We looked for the pressure at which Te (P3_221) has a lattice parameter a of 4.261 Å, to within 0.004 Å, using PBE+D3(BJ) in GPAW 26.7.0. Calculations could be set up at 0, 0.5, 1 and 1.5 GPa and at no other settings.

At 0 GPa, the first calculation gave 4.293 Å. Because pressure usually shortens the lattice parameters and the last result was too high, the next setting followed directly: 0.5 GPa. Its run gave 4.263 Å. The value was within the tolerance, so we stopped after two runs.